# Matching a target Young's modulus within a set of crystals that contain aluminium

Which of 13 crystals that contain aluminium has a Young's modulus of 224.93 GPa, within 7.00 GPa? The Young's modulus is calculated with r2SCAN in VASP 6.6.1 for one candidate at a time. The formation energy of each candidate is known from earlier calculations:

\begin{tabular}{lrr}
\hline
candidate & structure & formation energy (eV/atom) \\
\hline
Al6AsN5 & P31m & -1.334 \\
Mg2AlGa3O8 & R-3m & -2.632 \\
AlPt & P2\_13 & -1.123 \\
AlGaIn2Sb4 & P-4m2 & -0.229 \\
LaAlO3 & R-3c & -3.688 \\
Al4Cu2AsPSe4 & C222 & -0.726 \\
Al2GaIn3Sb6 & P31m & -0.216 \\
Al3BiSbAs & P3m1 & -0.242 \\
Al4Bi2SbAs & P-42m & -0.183 \\
AlNi & Pmmn & -0.625 \\
Al2Pt & antifluorite & -0.978 \\
GaAlSb2 & R3m & -0.242 \\
AlInSbAs & Pm & -0.330 \\
\hline
\end{tabular}

Earlier results for crystals that contain aluminium show that those with a higher formation energy mostly have a lower Young's modulus. This guides the choice of candidates.

Starting with AlGaIn2Sb4, the calculation gives 69.22 GPa. The value is too low. Mg2AlGa3O8, with a lower formation energy of -2.632 eV/atom, comes next and gives 234.89 GPa. Above target. Al6AsN5, whose formation energy is higher at -1.334 eV/atom, gives 263.04 GPa. The result for Al6AsN5 moved away from the target, against the rule of thumb. Formation energy is not all that counts. The search continues. A candidate with a higher formation energy should bring the value down. The next one is Al4Cu2AsPSe4, whose formation energy is -0.726 eV/atom, and it gives 92.75 GPa. From a straight line through the last two points, the target corresponds to a formation energy of about -1.198 eV/atom. AlPt, at -1.123 eV/atom, comes nearest among those left and yields 222.11 GPa. With a target of 224.93 GPa, this crystal meets the criterion, and no further crystals are needed.